Which of these 10 crystals of space group Pm comes to a band gap of 1.03 eV within 0.04 eV? Candidates are taken one at a time, with r2SCAN+rVV10 calculations in VASP. The crystal structures had been relaxed beforehand with PBE.

Each candidate's mean atomic mass is already on hand and is given in the table below.

| candidate | mean atomic mass (u) |
|---|---|
| YScAl2N4 | 30.5 |
| Pd2Ir2Si3Ge | 94.3 |
| Hg2Pb2Se3S | 135.6 |
| TaVO5 | 44.6 |
| Ti3TaSi4 | 54.6 |
| AlGaIn2N4 | 47.8 |
| Zn2Pb2Se3S | 101.8 |
| Cd2Pb2Se3S | 113.5 |
| Ni3Pd2PtSi3 | 74.3 |
| Al3GaIn4N8 | 45.1 |

As a guide: in earlier results for crystals of space group Pm, a higher mean atomic mass usually came with a smaller band gap.

We begin with YScAl2N4. Its band gap is calculated as 2.74 eV.

Too high. Moving to a higher mean atomic mass, we try Zn2Pb2Se3S (101.8 u), which gives 0.67 eV.

By a linear estimate the target sits at a mean atomic mass of about 89.4 u, so the next candidate is Pd2Ir2Si3Ge, with 94.3 u, the nearest of those left. Result: 0.00 eV.

With Pd2Ir2Si3Ge the value moved away from the target rather than towards it, which shows that mean atomic mass is not the whole story. The search continues. Since that is too low, AlGaIn2N4 is run next for its lower mean atomic mass (47.8 u). It gives 0.93 eV.

Linear estimate from the last two results: a mean atomic mass of about 42.8 u. The closest remaining candidate is TaVO5, at 44.6 u, which gives 1.02 eV.

That matches the target of 1.03 eV. Search closed after five runs.